Target: a lattice parameter a of 4.015 Å, within 0.003 Å, for Sr2HfNbO6 (P4/mmm). Setting varied: pressure. Method: r2SCAN in the unnamed code. Only the settings 0, 3, 6 and 9 GPa can be computed.

At 6 GPa, the first run yields 4.034 Å. It is known that pressure usually shortens the lattice parameters. The value so far is too high, so the search continues with 9 GPa, which yields 4.015 Å. That result meets the target of 4.015 Å within the tolerance. The search stops after two runs.